So, for CsPbBr3 (cubic perovskite), we're looking for the pressure where the minimum direct gap comes out at 2.3 eV, within 0.1 eV. Each run is a G0W0@PBE calculation in ABINIT 10.8.3. Before any of these calculations, the crystal structures had been relaxed with PBE, which is another method. Before guessing, remember that the setting can only be 0, 0.5, 1 and 2 GPa, because those are the runs we are able to do.

The first run, at 0 GPa, gives 2.7 eV. Look at where we started: an end of the range, and the value was already too high. Only one direction is left, so we go to 1 GPa, which gives 2.5 eV. A linear estimate from the last two runs points to about 2.00 GPa. Taking the nearest available setting, 2 GPa, we get 2.3 eV. So we are within the tolerance of the target and can stop here.